Selecting among crystals that contain selenium by density

The search asks which of 8 crystals that contain selenium has a density of 6.3 g/cm³, within 0.1 g/cm³. The density is calculated with RPBE+D4 in GPAW 26.7.0, one candidate at a time.

The table below gives the mean atomic mass of each candidate, which was already known before the search began.

| candidate | mean atomic mass (u) |
|---|---|
| HgSe (zinc blende) | 139.78 |
| ZrSe2 (CdI2 type) | 83.06 |
| CdSe (wurtzite) | 95.69 |
| SnSe2 (CdI2 type) | 92.22 |
| PtSe2 (CdI2 type) | 117.67 |
| TaSe2 (CdI2 type) | 112.96 |
| TiSe2 (CdI2 type) | 68.60 |
| SnSe (rock salt) | 98.84 |

Among crystals that contain selenium, earlier results indicate that a higher mean atomic mass mostly goes with a higher density, so the search was steered by the mean atomic mass of each candidate.

The search starts with ZrSe2, whose density comes out at 5.7 g/cm³. The result is too low. A crystal with a higher mean atomic mass is chosen next, namely SnSe2, with 92.22 u, and the calculation gives 6.1 g/cm³. A straight line through the last two results puts the target at a mean atomic mass of about 96.80 u. Of the candidates left, CdSe comes closest, with 95.69 u, and gives 5.6 g/cm³. The result for CdSe moved away from the target, against the rule of thumb, which shows that the mean atomic mass is not all that matters. The search continues from here. To bring the value up, the search turns to SnSe, which has a higher mean atomic mass of 98.84 u. Its result is 6.3 g/cm³. This crystal is the one that was looked for, and the search stopped here.